## Matching a wanted density within crystals that contain nitrogen

The question is which of 10 crystals that contain nitrogen has a density of 5.75 g/cm³, within 0.20 g/cm³. I calculated the density one candidate at a time with HSE06 in VASP 6.6.1.

These are the candidates and their mean atomic mass, which I already had.

| candidate | mean atomic mass (u) |
|---|---|
| SrZrN2 (R-3m) | 51.71 |
| Na4P3C4N (Pmm2) | 20.58 |
| Ga3BN4 (P-43m) | 34.50 |
| MgScNO (P4/mmm) | 24.82 |
| Sc3GaN4 (Cmmm) | 32.58 |
| ZnGeN2 (R-3m) | 41.51 |
| CaHfN2 (P4/nmm) | 61.65 |
| GaN (zinc blende) | 41.87 |
| CuSbN2 (I-42d) | 53.33 |
| Na4P3C4N (Amm2) | 20.58 |

Earlier results for crystals that contain nitrogen suggest that the density is mostly higher when the mean atomic mass is higher. That guided my choice.

The first run, on CaHfN2, gives 6.56 g/cm³. Since the value is too high, the next choice is CuSbN2, whose mean atomic mass is lower at 53.33 u. The result is 6.62 g/cm³. That result for CuSbN2 goes against the trend, so the mean atomic mass alone doesn't decide it. I continued from this point. With the value too high, the next candidate is SrZrN2, with a lower mean atomic mass (51.71 u). It yields 5.94 g/cm³. So this is the crystal I was looking for.